At which pressure does the volume per atom of KLaHf2O6 (Amm2) come to 13.439 Å³, within 0.030 Å³? Calculations with PET-OMat-S in UPET answer this. Runs are available only at the following settings: 0, 2.5, 5 and 7.5 GPa.

The first calculation is done at 0 GPa and comes out at 14.074 Å³. So far the result is too high. It is known that pressure lowers the volume per atom, which points the search toward 2.5 GPa. That run gives 13.843 Å³. A linear estimate based on the last two runs suggests 6.9 GPa. Since 7.5 GPa is the nearest setting available, that is where the next run goes. It gives 13.444 Å³. That is within the tolerance of the target, so the search ends after three runs in total.